Search for the thickness of a film with (10-10) faces that yields a target band gap in AgCl (wurtzite)

For AgCl (wurtzite), the thickness of a film with (10-10) faces yielding a band gap of 2.810 eV to within 0.020 eV is sought. HSE06@PBE calculations with GPAW are used for this purpose. The crystal structures were not relaxed in these calculations but taken from a prior relaxation with PBEsol. Only the settings 3.6, 7.3, 10.9 and 14.5 Å were accessible to the calculations.

The first run, at 10.9 Å, gives 2.761 eV. Being too low, this value is followed by a second run at 7.3 Å, which is needed to determine the direction of change and gives 2.812 eV. The tolerance is therefore satisfied, and the search was completed after two runs.